# A search for a target density of TiPbS3 (cubic perovskite) by adjusting the pressure

The question here is which pressure brings the density of TiPbS3 (cubic perovskite) to 5.50 g/cm³ within 0.02 g/cm³. It is answered with r2SCAN calculations in VASP. At settings other than 0, 1.5, 3 and 6 GPa, no runs could be done.

A first run at 0 GPa results in 5.41 g/cm³. Up to this point the value was too low. It is known that pressure raises the density, so the search moved to 3 GPa and obtained 5.59 g/cm³. From a straight line through the last two runs, the target should be reached near 1.5 GPa. The run at 1.5 GPa, the nearest available setting, gives 5.50 g/cm³. The result lies close enough to 5.50 g/cm³ to count as a match, and the search stopped here.